Finding the biaxial strain in the (0001) plane at which LaYO3 (P-3m1) reaches a set static permittivity

This search finds the biaxial strain in the (0001) plane that gives LaYO3 (P-3m1) a static permittivity of 24.2, within 0.3. Each run is an LDA calculation in the unnamed plane-wave code. No setting other than 0, +1.2, +2.4 and +3.6 % can be run.

A first calculation at 0 % returns 22.7. An extreme setting was tried first and returned a value below the target. The search continues on the one side left, with +1.2 %, which gives 24.2. The result lies close enough to 24.2, within the tolerance, and the search is complete.